Among 10 crystals of space group P6_3mc that contain tellurium, we look for one with a minimum direct gap of 0.91 eV ± 0.03 eV. Candidates are calculated one by one with PBE+D3(BJ) in GPAW. Earlier calculations give the volume per atom of each candidate:

```
candidate  volume per atom (Å³)
MgZn2Te3                   29.6
ZnPbTe2                    33.8
BiTeI                      37.1
WTeSe                      21.8
WTeS                       20.3
Zn2CdTe3                   30.0
HgPbTeSe                   35.0
Zn2HgTe3                   30.2
MoTeS                      20.2
MoTeSe                     21.7
```

Guide: among crystals of space group P6_3mc that contain tellurium, earlier results link a larger volume per atom with a smaller minimum direct gap in most cases. For WTeS, the first candidate, the minimum direct gap is 1.48 eV. Since the value is too high, the next candidate has a larger volume per atom: Zn2HgTe3, with 30.2 Å³. Result: 0.35 eV. The result is below the target. A smaller volume per atom is needed, so MoTeSe (21.7 Å³) comes next and gives 1.29 eV. The result is above the target. A larger volume per atom is needed, so MgZn2Te3 (29.6 Å³) comes next and gives 1.45 eV. MgZn2Te3 moved the result away from the target, against the rule of thumb. So volume per atom is not all that counts. The search continues. To lower the result, the next crystal has a larger volume per atom: Zn2CdTe3, 30.0 Å³, giving 0.92 eV. This matches the target of 0.91 eV, so this crystal is the one sought. The search ends after five runs.